We want to find the pressure that brings the Fermi velocity of TiN (rock salt) to 7.45 ×10⁵ m/s, give or take 0.01 ×10⁵ m/s, using PBEsol in Quantum ESPRESSO 7.5. Runs can be done at 0, 3, 6 and 12 GPa, but not at any setting in between or beyond.

The search begins at 0 GPa, with a result of 7.37 ×10⁵ m/s.

The first run used the setting at one end of the range, and its value came out too low. That leaves only settings on one side, so the next run uses 6 GPa. It gives 7.52 ×10⁵ m/s.

From a straight line through the two latest results, the target should be reached at about 3.2 GPa. Running at 3 GPa, the nearest option, gives 7.44 ×10⁵ m/s.

That meets the target of 7.45 ×10⁵ m/s. The search is complete after three runs.